The elastic constant C33 should be 219 GPa, within 10 GPa. Candidates: 8 crystals of space group P4/mmm, calculated in turn with SevenNet-l3i5 in SevenNet.

Each candidate's mean nearest-neighbour distance is already known from earlier calculations, as listed below.

\begin{tabular}{lr}
\hline
candidate & mean nearest-neighbour distance (Å) \\
\hline
RbKBr2 & 3.555 \\
RbLaZr2O6 & 2.259 \\
YCd4BiO4 & 2.365 \\
LiCuI2 & 2.911 \\
BaCaZr2O6 & 2.264 \\
Rb2Zr2O5 & 2.267 \\
Ba2CdHgO4 & 2.265 \\
CrW3O12 & 1.909 \\
\hline
\end{tabular}

For crystals of space group P4/mmm, earlier results link mean nearest-neighbour distance and elastic constant C33: where the mean nearest-neighbour distance is larger, the elastic constant C33 is mostly lower. This sets the order of the search. Ba2CdHgO4 is calculated first and gives 99 GPa. To bring the value up, CrW3O12 is chosen for its smaller mean nearest-neighbour distance (1.909 Å). Result: 505 GPa. From the last two results on a straight line, the target lies at about 2.160 Å in mean nearest-neighbour distance. The run on RbLaZr2O6 (2.259 Å) gives 319 GPa. Too high. BaCaZr2O6, whose mean nearest-neighbour distance is 2.264 Å, is larger in mean nearest-neighbour distance and gives 306 GPa. The search ended without a match. Based on the results so far and the search rule, the wanted crystal should have a mean nearest-neighbour distance between 2.264 Å and 2.265 Å, but none of the untried candidates falls in that range. The closest result was that of BaCaZr2O6, at 306 GPa.